### Solution: tuning the volume per atom of Zn3CdHg2O6 (Cm) through the biaxial strain in the (100) plane

Problem: at which biaxial strain in the (100) plane does the volume per atom of Zn3CdHg2O6 (Cm) reach 13.73 Å³, within 0.04 Å³? I answer this with PBEsol calculations in VASP. Only the following settings can be computed: -3, -1.5, 0, +1.5 and +3 %.

Starting at 0 %, I get 14.14 Å³. -1.5 % is the next setting I try, because the value is too high and stretching a crystal usually gives it more volume. It yields 13.94 Å³. From the last two points, a straight line gives roughly -3.1 %. The closest setting I can use is -3 %, and it gives 13.74 Å³. I am now within the tolerance of the target and stop after three runs.